Calculations with rigid-ion Morse in LAMMPS are used to find the biaxial strain in the (100) plane at which Zr3TiO8 (C222) has a mean nearest-neighbour distance of 2.0156 Å. A deviation of up to 0.0005 Å is accepted. Only -2.25, -1.5, -0.75 and 0 % are possible as settings for the runs.

The search starts at 0 %. The result is 2.0222 Å. The current result is too high, and stretching a crystal usually moves its atoms apart. The search therefore continues with −1.5 %, which gives 2.0154 Å.

This is within the tolerance. The search is complete. Between the runs, the value would be exactly 2.0156 Å at about −1.456 %, by interpolation.